Finding the biaxial strain in its plane that gives CrMoGe2Te6 (single layer) the wanted mean nearest-neighbour distance

Calculations with PBE in Quantum ESPRESSO were used to determine the biaxial strain in its plane for which CrMoGe2Te6 (single layer) reaches a mean nearest-neighbour distance of 2.6354 Å, within 0.0010 Å. Calculations are available only at -2, -1, 0, +1 and +2 %, so the answer is limited to these settings.

We started at -1 %, which gives 2.6207 Å. Given that stretching a crystal usually moves its atoms apart, a value that is too low points toward +1 %, and the run there gave 2.6359 Å. This lies within the tolerance around the target of 2.6354 Å, so the search ends after two runs. To reach exactly 2.6354 Å, the interpolated setting would be about +0.93 %.